Which of 11 crystals that contain gallium has a formation energy of 0.27 eV/atom, within 0.03 eV/atom? We answer this by calculating the formation energy of one candidate after another with LDA in SIESTA 5.4.2.

The mean nearest-neighbour distance of each candidate is known from earlier calculations and is listed below.

```json
[
  {"candidate": "Ga2TeSe", "structure": "P3m1", "mean nearest-neighbour distance (Å)": 2.4899},
  {"candidate": "Ga2Ru", "structure": "P4/mmm", "mean nearest-neighbour distance (Å)": 2.5135},
  {"candidate": "AlGa5Sb4As2", "structure": "Cm", "mean nearest-neighbour distance (Å)": 2.5241},
  {"candidate": "GaInS2", "structure": "R3m", "mean nearest-neighbour distance (Å)": 2.4281},
  {"candidate": "GaAs", "structure": "rock salt", "mean nearest-neighbour distance (Å)": 2.6480},
  {"candidate": "AlGa4InSe3S3", "structure": "Cm", "mean nearest-neighbour distance (Å)": 2.3928},
  {"candidate": "AlGaO3", "structure": "R-3", "mean nearest-neighbour distance (Å)": 1.8689},
  {"candidate": "GaS", "structure": "rock salt", "mean nearest-neighbour distance (Å)": 2.5870},
  {"candidate": "GaAuTe2", "structure": "P-6m2", "mean nearest-neighbour distance (Å)": 2.7094},
  {"candidate": "AlGa4P3N2", "structure": "R3m", "mean nearest-neighbour distance (Å)": 2.1190},
  {"candidate": "Al2GaIn2As5", "structure": "C2", "mean nearest-neighbour distance (Å)": 2.4813}
]
```

Earlier results for crystals that contain gallium link a larger mean nearest-neighbour distance to a higher formation energy in most cases, and the candidates are chosen accordingly. The first candidate is AlGa4InSe3S3, with a calculated formation energy of -0.68 eV/atom. The value is too low. We therefore turn to GaAs, whose mean nearest-neighbour distance is larger at 2.6480 Å, and obtain -0.06 eV/atom. Since the result falls short of the target, the next candidate has a larger mean nearest-neighbour distance. This is GaAuTe2 (2.7094 Å), which gives 0.25 eV/atom. This matches the target of 0.27 eV/atom, so the search ends with this crystal.